## Selecting among crystals that contain ruthenium by net spin moment per atom

Here the aim is to find, among 11 crystals that contain ruthenium, one with a net spin moment per atom of 1.203 μB, within 0.040 μB. The calculations use r2SCAN in VASP and cover one candidate at a time. All structures had first been relaxed with PBEsol.

Below, the density of states near the Fermi level of each candidate is given. All values stem from earlier calculations.

| candidate | structure | DOS within 0.2 eV of the Fermi level (states/eV per atom) |
|---|---|---|
| Co4Ni2Ru | Cm | 1.0 |
| TaCoNiRu | Pmmm | 0.6 |
| Al5Ni2AgRu | Pmm2 | 0.5 |
| LaRu2BiO6 | R32 | 0.4 |
| TiRuPb2O6 | I4/m | 0.2 |
| AlRuSb2O6 | C2/m | 0.2 |
| LaRu3Pb2 | P6/mmm | 0.8 |
| RuBiO3 | R3m | 0.3 |
| VCo4Ru5 | P4/mmm | 1.1 |
| CoNiPtRu | Pmmm | 0.6 |
| Sr2ZrRuO6 | C2/m | 0.3 |

Earlier work on crystals that contain ruthenium gives a rule. A higher density of states near the Fermi level mostly means a larger net spin moment per atom. The search follows this rule. The first candidate is RuBiO3. Its net spin moment per atom comes out as 0.201 μB. The value is too low. So the search moves to a higher density of states near the Fermi level. The next candidate is LaRu3Pb2 (0.8 states/eV per atom), which gives 0.242 μB. This falls short of the target. The next crystal, VCo4Ru5, has a higher density of states near the Fermi level of 1.1 states/eV per atom. Its result is 1.195 μB. This is the crystal that was looked for. The search ends here.